The aim is to identify which of 15 films that contain tellurium has an electron affinity of 3.65 eV, within 0.06 eV. The electron affinity is calculated for one candidate at a time, using r2SCAN in VASP. Prior to these calculations, all structures were relaxed with PBE.

For all candidates, the band gap has already been calculated. The values are collected below.

```
candidate             crystal structure                     film  band gap (eV)
Cd3Hg2Te4Se(100)                  I-4m2                    7.0 Å           1.26
PbTe(110)                     rock salt                    4.6 Å           1.40
TeO2(010)                    P2_12_12_1                   10.2 Å           3.26
Na2Te(110)                            –   8 Å, Na at the surface           2.39
AgSbTe2(11-20)                     R-3m                    8.7 Å           0.41
Ge2TeS(010)                          Cm                    8.1 Å           1.12
Sr3Cd3Ge3Te8Se4(100)                  –  13 Å, Se at the surface           0.97
TlSbTe2(11-20)                     R-3m                   11.2 Å           0.18
Rb2TeCl6(111)                     Fm-3m                   12.2 Å           2.95
Y2Te2O(11-20)                     P-6m2                    8.0 Å           1.20
ZnCdTe2(11-20)                      R3m                    9.0 Å           1.94
AgInTe2(100)                    P-42_1m                    7.3 Å           1.01
Bi2TeO2(101)                     I4/mmm                    3.8 Å           1.15
Cs2TeCl6(111)                     Fm-3m                    6.2 Å           3.11
Sc2GeTe2Se2(100)                   Imm2                    8.6 Å           0.69
```

Among films that contain tellurium, a larger band gap has mostly been found together with a smaller electron affinity in earlier results, and the search is directed accordingly.

The first candidate is Sc2GeTe2Se2(100), whose electron affinity comes out as 4.04 eV. Since the result exceeds the target, the next candidate should have a larger band gap. Cd3Hg2Te4Se(100), at 1.26 eV, is selected and yields 4.09 eV. The result for Cd3Hg2Te4Se(100) moved away from the target, contrary to the rule of thumb, which shows that the band gap is not the only factor. The search continues. Being above the target, this result points to a crystal with a larger band gap. ZnCdTe2(11-20), whose band gap is 1.94 eV, gives 3.62 eV. This is the crystal that was sought, and the search concludes here.